# Finding the biaxial strain in the (0001) plane that gives Co6Pd (P-3m1) a wanted density

Question: at what biaxial strain in the (0001) plane is the density of Co6Pd (P-3m1) equal to 9.671 g/cm³, within 0.020 g/cm³? Method: PBEsol calculations with VASP 6.6.1. The choice is limited to -1.5, -0.75, 0, +0.75 and +1.5 %, the only settings at which runs can be made.

We start at +0.75 % and get 9.762 g/cm³. Because stretching a crystal usually lowers its density, a value that is too high points to +1.5 %. That run gives 9.663 g/cm³. The result is within the tolerance, so no more runs are needed. The search took two runs.